Reaching a target Fermi velocity in AlCuRuW (Pmmm) by varying the pressure

The question addressed by these PBEsol calculations in GPAW is at which pressure the Fermi velocity of AlCuRuW (Pmmm) equals 5.21 ×10⁵ m/s, within a tolerance of 0.01 ×10⁵ m/s. The geometries of the crystals come from an earlier relaxation with r2SCAN. Only the settings 0, 2.5, 5 and 7.5 GPa were available for the runs.

We start at 0 GPa, where the calculation yields 5.05 ×10⁵ m/s. The opening run sat at one end of the available settings, and the value it produced was too low. The remaining candidates all lie on one side, so 2.5 GPa comes next. Its result is 5.11 ×10⁵ m/s. A linear estimate from the last two results places the target near 6.7 GPa, so the next run is at 7.5 GPa, the closest available setting. It yields 5.21 ×10⁵ m/s. That value is close enough to the target of 5.21 ×10⁵ m/s, and no further runs are needed.